Search among crystals that contain copper for a crystal with a prescribed maximum zone-centre phonon frequency without LO shift

The aim was to identify, among 14 crystals that contain copper, a crystal whose maximum zone-centre phonon frequency without LO shift equals 403.87 cm⁻¹ to within 10.00 cm⁻¹. Calculations at the PET-OMat-S level were run with UPET 0.3.1 for one candidate at a time.

The candidates are listed below together with their mean nearest-neighbour distance, taken from earlier calculations.

| candidate | structure | mean nearest-neighbour distance (Å) |
|---|---|---|
| CoCu | Pmm2 | 2.48 |
| CuPtSeO | R3m | 2.09 |
| RbCrCuN2 | P-4m2 | 2.18 |
| CuAuI2 | P3m1 | 2.66 |
| CuAuSn2 | P-31m | 2.74 |
| Ba3Cu2As4 | C2/m | 2.76 |
| MgCu2GeTe4 | I-4 | 2.63 |
| Cu4As2S | P4/mmm | 2.45 |
| InCuAgPt | Pmmm | 2.81 |
| CuAg2HgAs2S6 | P1 | 2.35 |
| NiCu3Ag2 | C2/m | 2.61 |
| NiCuSe2 | P3m1 | 2.32 |
| NiCuAg | P3m1 | 2.56 |
| AlCuIr | half-Heusler | 2.46 |

The selection is guided by earlier results for crystals that contain copper, in which a larger mean nearest-neighbour distance mostly went with a lower maximum zone-centre phonon frequency without LO shift.

The calculations began with CuAuI2, whose maximum zone-centre phonon frequency without LO shift came out as 142.50 cm⁻¹.

A result below the target was obtained, so RbCrCuN2 was selected, having a smaller mean nearest-neighbour distance of 2.18 Å. The calculation gave 507.91 cm⁻¹.

A linear estimate from the last two results indicated a mean nearest-neighbour distance of about 2.32 Å. The nearest remaining candidate, NiCuSe2 (2.32 Å), yielded 243.71 cm⁻¹.

The search was ended without a match. From the results obtained so far and the rule by which the search was guided, the mean nearest-neighbour distance of the wanted crystal is expected to lie between 2.18 Å and 2.32 Å, but none of the untried candidates falls in that interval. The closest result was obtained for RbCrCuN2, with 507.91 cm⁻¹.